Target for ScAlMgO4 (R3m): uniaxial stress of 2.5 GPa, tolerance 0.3 GPa. The setting varied is strain along [11-20] under uniaxial stress. Calculations use PBE in CP2K 2026.2. We can compute at -1.6, -0.8, +0.8 and +1.6 %, and at no setting in between.

Starting at −0.8 %: −1.6 GPa. Current result: too low. Because more stretching needs more tensile stress, +1.6 % is the setting to try next. The run gives 2.7 GPa. The target is met within tolerance after two runs. No further runs.